Using biaxial strain in the (001) plane to steer ScN (rock salt) toward a chosen density

The aim is to find the biaxial strain in the (001) plane at which ScN (rock salt) has a density of 4.586 g/cm³, to within 0.010 g/cm³. The runs use PBEsol in VASP 6.6.1. Only the settings -3, -2, -1 and 0 % are available, so the search is limited to these values.

The search opens with a run at 0 %, which gives 4.377 g/cm³. Because stretching a crystal usually lowers its density and the current value is too low, the next setting to try is -1 %. This yields 4.444 g/cm³. The linear estimate from the last two runs puts the target near -3.1 %. We run at -3 %, the closest setting available, and get 4.580 g/cm³. The value lies within the tolerance of the target, so no further runs are needed.